The question taken up next concerns GaN (wurtzite): which biaxial strain in the (10-10) plane gives it an in-plane stress of 3.898 GPa, to within 0.700 GPa? It is settled by calculations with PET-OMat-S in UPET. Calculations are available at -2, -1, +1 and +2 % and at no other settings.

The search opens with a run at +2 %, which gives 7.020 GPa. The value so far is too high. Since more stretching needs more tensile stress, the next setting is -1 %, which gives -3.856 GPa. Drawing a straight line through the two latest points, one expects the target at roughly +1.1 %. At +1 %, the nearest setting available, the calculation gives 3.697 GPa. The target of 3.898 GPa is thereby met within the tolerance, after three runs in all.